### Screening crystals that contain hydrogen for a crystal with a given band gap

The task is to pick, from 12 crystals that contain hydrogen, a crystal with a band gap of 3.227 eV within 0.200 eV. We calculate the band gap with r2SCAN+D3(BJ) in the unnamed code, one candidate at a time. We begin from the formation energy of each candidate, known from earlier calculations and shown in the table below.

| candidate | structure | formation energy (eV/atom) |
|---|---|---|
| PbH22C16Br6N2F2 | P-1 | -0.355 |
| NbH5 | I4/m | 0.566 |
| Te6H2C7 | P-1 | 0.634 |
| CaH6C2 | P2_1/c | -0.271 |
| H6C8O | P2_1 | -0.131 |
| H16C11O2 | P-1 | -0.196 |
| CuH12C4N20F2 | P4nc | -0.136 |
| SiH9C3Cl | P2_1/m | -0.390 |
| CaMgH4O4 | C2/m | -1.952 |
| Te2H3C4NO | P-1 | 0.002 |
| TeH8C13 | P2/c | 0.041 |
| PbH9C3Cl | P2_1/m | -0.182 |

In earlier results for crystals that contain hydrogen, the formation energy and the band gap mostly move in opposite directions, those with a higher formation energy having a smaller band gap. We follow this trend in choosing. Starting with Te6H2C7, we obtain 0.351 eV. The result is too low. Following the rule of thumb, we pick CaH6C2, which has a lower formation energy of -0.271 eV/atom, and obtain 3.660 eV. Following a straight line through the previous two results leads to a formation energy of about -0.153 eV/atom, so the next candidate is CuH12C4N20F2, at -0.136 eV/atom. It gives 1.626 eV. This is too low, so we turn to a crystal with a lower formation energy: H16C11O2, with -0.196 eV/atom. It gives 3.147 eV. That settles the search: this crystal is the one that was looked for.